### The strain along [100] under uniaxial stress that gives Ti4CN (I-4m2) a chosen density

Calculations with PET-MAD-S 1.6, run in UPET, were used to find the strain along [100] under uniaxial stress that brings the density of Ti4CN (I-4m2) to 4.628 g/cm³, allowing a deviation of 0.005 g/cm³. For this question the available runs cover -2, -1, 0, +1 and +2 % only.

The opening run is made at −1 % and comes out at 4.679 g/cm³.

Given that stretching a crystal usually lowers its density, a result that is too high calls for a move toward +1 %. The run there gives 4.625 g/cm³.

At +1 % the calculation gives 4.625 g/cm³, which is close enough to 4.628 g/cm³. In all, two runs were needed.

If one interpolates between the runs, the point where the value is exactly 4.628 g/cm³ lies near +0.89 %.